### The shear modulus of crystals that contain aluminium and the search for a target value

This section describes a search among 11 crystals that contain aluminium for a shear modulus of 99 GPa, allowing 5 GPa. Candidates are calculated one at a time with PET-OMat-S in UPET 0.3.1.

We begin from the formation energy of the candidates, taken from earlier calculations and given in the table that follows.

<table>
<tr><th>candidate</th><th>formation energy (eV/atom)</th></tr>
<tr><td>AlIn4As2P3 (R3m)</td><td>-0.2670</td></tr>
<tr><td>Al8Co3Ru5 (Pmmm)</td><td>-0.6143</td></tr>
<tr><td>Sc3AlN4 (Pmmm)</td><td>-1.7116</td></tr>
<tr><td>Sc2Al3InN6 (Cm)</td><td>-1.1208</td></tr>
<tr><td>Al3Ni4Ge (Im-3m)</td><td>-0.5141</td></tr>
<tr><td>AlInCdTe2S2 (C2)</td><td>-0.5983</td></tr>
<tr><td>AlInP2 (P3m1)</td><td>-0.4006</td></tr>
<tr><td>Sc5Al2N7 (R-3m)</td><td>-1.7079</td></tr>
<tr><td>NbAlCN (P4/mmm)</td><td>-0.5304</td></tr>
<tr><td>AlGa2In3Sb6 (P31m)</td><td>-0.1051</td></tr>
<tr><td>AlGaNi2 (Heusler)</td><td>-0.5066</td></tr>
</table>

Earlier results for crystals that contain aluminium show that those with a higher formation energy mostly have a lower shear modulus. We use this to guide the choice among the candidates. Starting with AlIn4As2P3, we obtain a shear modulus of 30 GPa. Too low. Following the rule of thumb, we move to a lower formation energy and calculate Al8Co3Ru5 (-0.6143 eV/atom), which gives 100 GPa. This crystal therefore meets the target of 99 GPa within the tolerance, and the search ends after two runs.